## The strain along [1-100] under uniaxial stress at which LaNi3 (R-3m) reaches the density I was after

Using PET-OMat-S in UPET, I looked for the strain along [1-100] under uniaxial stress at which the density of LaNi3 (R-3m) equals 8.622 g/cm³ to within 0.005 g/cm³. I could only run the calculations at -2, -1, 0, +1 and +2 %, so the answer has to come from those settings.

I started at 0 % and got 8.576 g/cm³. So far the value was too low. It is well established that stretching a crystal usually lowers its density, so the next setting to try was -2 %, and it gave 8.624 g/cm³. That result lies within the tolerance, so two runs were all it took.